Selecting a crystal from crystals that contain silicon by its formation energy

In this section I try to find which of 11 crystals that contain silicon has a formation energy of -2.6216 eV/atom to within 0.0300 eV/atom, calculating the formation energy of one candidate after another with LDA in VASP. The following table summarises the volume per atom of each candidate as known from earlier calculations.

```
candidate	structure	volume per atom (Å³)
Zn4Si3GeP8	P-4	18.6
TaWSiC	R3m	13.2
MgSi2O4	Imma	10.3
Co2Si	antifluorite	11.5
Mn2Al2SiPb	P4mm	15.4
NiPt2IrSi2	R-3m	14.6
Mg6SiTe2C	Fm-3m	20.5
Zn2SiGeN4	Pc	10.5
NbMo2Si6	C222	13.5
SiGe3Sn	R3m	23.8
Ni3PdPt4Si8	Pm	13.5
```

The choice of candidates was guided by earlier results for crystals that contain silicon, which show that those with a larger volume per atom mostly have a higher formation energy as well.

1. The search begins with TaWSiC, for which the calculation gives -0.1769 eV/atom.
2. Because the last result is too high, MgSi2O4 was taken next, as its volume per atom of 10.3 Å³ is smaller, and the calculation gives -2.6350 eV/atom.

Since this result lies within the tolerance, this crystal is the one being looked for, and the search was complete after two runs.